Goal: among 12 crystals that contain scandium, find one with a volume per atom of 9.8 Å³ within 0.5 Å³. Each candidate is calculated in turn with HISS using the unnamed code.

Known values of mean atomic mass for the candidates are as follows.

| candidate | structure | mean atomic mass (u) |
|---|---|---|
| Sc2Ga4FeGe2 | I4/mmm | 63 |
| ScZnCuSe3 | Cm | 68 |
| Sc2Al4FeGe2 | I4/mmm | 44 |
| ScGaO3 | R-3c | 33 |
| ScCo | CsCl type | 52 |
| ScIn3N4 | P-43m | 56 |
| Sc2Al2InN5 | C2/m | 33 |
| Mg2Sc6C | Fm-3m | 37 |
| Sc2TaN3O | Immm | 47 |
| ScSbO3 | R3m | 43 |
| LuScV2O8 | I-4m2 | 37 |
| ScAl3N4 | Amm2 | 23 |

For crystals that contain scandium, a higher mean atomic mass has mostly gone with a larger volume per atom in earlier results. The choice is guided by that.

A first calculation, for Sc2Ga4FeGe2, returns 16.8 Å³.

Since the result exceeds the target, ScSbO3 follows, with a lower mean atomic mass of 43 u, and yields 14.6 Å³.

That is too high, so a crystal with a lower mean atomic mass is next: ScGaO3, whose mean atomic mass is 33 u. It gives 10.1 Å³.

This crystal is the one sought, matching 9.8 Å³. The search ends after three runs.